For Ta3V7Ge6 (P-62m), we seek the biaxial strain in the (10-10) plane that yields a mean nearest-neighbour distance of 2.550 Å to within 0.002 Å, by means of PBE calculations in CP2K. Runs are available exclusively at 0, +1.5, +3 and +4.5 %, and no intermediate settings were examined.

At 0 %, the first run returns 2.535 Å.

The result to date is too low. It is established that stretching a crystal usually moves its atoms apart, so the search continues with +3 %, for which a value of 2.553 Å is obtained.

The runs at 0 % and +3 % lie on either side of the target, so +1.5 % is tried next and yields 2.545 Å.

No admissible setting is found: +1.5 % and +3 % are neighbouring settings whose results bracket 2.550 Å, but neither lies within the tolerance. The nearest result, 2.553 Å, is obtained with +3 %, and a straight line between the two results reaches the target at about +2.4 %.